Among 10 cadmium-doped crystals, which one has a change in volume per atom of 1.50 % (within 0.09 %)? We compute candidates singly with PBEsol in Quantum ESPRESSO. The table below lists the distance to the site's neighbours for each candidate, taken from earlier calculations.

| candidate | crystal structure | defect | mean distance to neighbours (Å) |
|---|---|---|---|
| Cr4AlGaC2 | P-6m2 | Cd-doped, cell of 32 atoms | 2.78 |
| Ga3AlN4 | Pm | Cd-doped, cell of 32 atoms | 2.17 |
| SrAlSi | P-6m2 | Cd-doped, cell of 24 atoms | 2.51 |
| AlGa2In3P6 | P3m1 | Cd-doped, cell of 36 atoms | 2.53 |
| GaInCu2Se4 | I-4 | Cd-doped, cell of 32 atoms | 2.60 |
| LiZn3SbO6 | R-3c | Cd-doped, cell of 44 atoms | 2.32 |
| Al2CuRu | P4/mmm | Cd-doped, cell of 32 atoms | 2.65 |
| Li3N | P6/mmm | Cd-doped, cell of 32 atoms | 2.27 |
| AlGaAsP | R3m | Cd-doped, cell of 28 atoms | 2.55 |
| GaIn3N4 | Pm | Cd-doped, cell of 32 atoms | 2.24 |

For cadmium-doped crystals, earlier results link a larger distance to the site's neighbours mostly to a smaller change in volume per atom. We pick candidates with this in mind. The search begins with Cd-doped Li3N and obtains 4.81 %. We need a larger distance to the site's neighbours and take Cd-doped Cr4AlGaC2, with 2.78 Å. It returns 1.46 %. That matches the target 1.50 % within the tolerance, and the search stops at this crystal after two runs.